To find the pressure that brings the density of Ge3Sn3As8 (R-3m) to 5.518 g/cm³ (within 0.010 g/cm³), a series of PBE calculations was run in the unnamed plane-wave code. Only the following settings can be checked: 0, 0.5, 1 and 2 GPa.

A first calculation at 0 GPa returns 5.462 g/cm³.

Current result: too low. It is known that pressure raises the density. That points to 0.5 GPa, which gives 5.513 g/cm³.

This lies within tolerance of the target of 5.518 g/cm³, and the search ends after two runs.